## Searching crystals of space group Fddd for a target density

Question: which of 10 crystals of space group Fddd reaches a density of 4.6 g/cm³, within 0.2 g/cm³? Candidates are taken one by one and calculated with PBE in VASP 6.6.1.

The mean atomic mass of each candidate is already known and is listed below.

\begin{tabular}{lr}
\hline
candidate & mean atomic mass (u) \\
\hline
NbSn2 & 110 \\
Nb2Br & 89 \\
Ho2O & 115 \\
Si & 28 \\
Li2Rh & 39 \\
LiSb2 & 83 \\
VSi2 & 36 \\
Ni & 59 \\
Sr2P & 69 \\
Zr & 91 \\
\hline
\end{tabular}

Earlier results for crystals of space group Fddd show that those with a higher mean atomic mass mostly have a higher density. This guides the choice of the next candidate.

First calculated: Ho2O, giving 9.7 g/cm³. Too high, so a lower mean atomic mass is wanted next. Ni, with 59 u, gives 8.9 g/cm³. That is above the target, so the next candidate has a lower mean atomic mass: Si, at 28 u. It gives 2.5 g/cm³. From the last two results, a straight line meets the target at a mean atomic mass of roughly 38 u. Among those left, Li2Rh is nearest with 39 u, and its result is 4.9 g/cm³. The linear estimate from the last two results is a mean atomic mass of about 38 u. The closest remaining candidate is VSi2 (36 u). It gives 4.6 g/cm³. That matches the target 4.6 g/cm³ within the tolerance, and the search ends after five runs.